Adjusting biaxial strain in the (0001) plane to reach a chosen volume per atom in TcN (NiAs type)

The aim of this search is to find the biaxial strain in the (0001) plane at which the volume per atom of TcN (NiAs type) reaches 9.93 Å³, within 0.02 Å³. Each setting is checked by a calculation with PBE in VASP 6.6.1. Runs are possible only at the following settings: -1.2, 0, +1.2 and +2.4 %.

A first calculation at 0 % yields 9.67 Å³. The latest result is too low. The next setting is taken from the side indicated by the fact that stretching a crystal usually gives it more volume, so the search proceeds to +1.2 %, where the value is 9.77 Å³. Drawing a straight line through the two most recent results puts the target near +3.1 %, so the next run uses the closest available setting, +2.4 %, and obtains 9.92 Å³. With this, the target of 9.93 Å³ is met within the tolerance, and no further runs are needed.